The aim is to find the biaxial strain in the (110) plane that brings the volume per atom of NbCo2 (cubic Laves) to 12.29 Å³, to within 0.02 Å³. Calculations use PBE in VASP. Runs can only be done at -2.25, -1.5, -0.75 and 0 %.

Starting at 0 %, the calculation yields 12.63 Å³.

Next comes -1.5 %, chosen because stretching a crystal usually gives it more volume and the value so far is too high. This run gives 12.40 Å³.

Linearly, the last two runs point to about -2.22 %. Running at -2.25 %, the nearest available, yields 12.29 Å³.

That is close enough to the target of 12.29 Å³, and the search stops here.

The following table gives each run in turn, from first to last.

```
strain (%),volume per atom (Å³)
0,12.63
-1.5,12.40
-2.25,12.29
```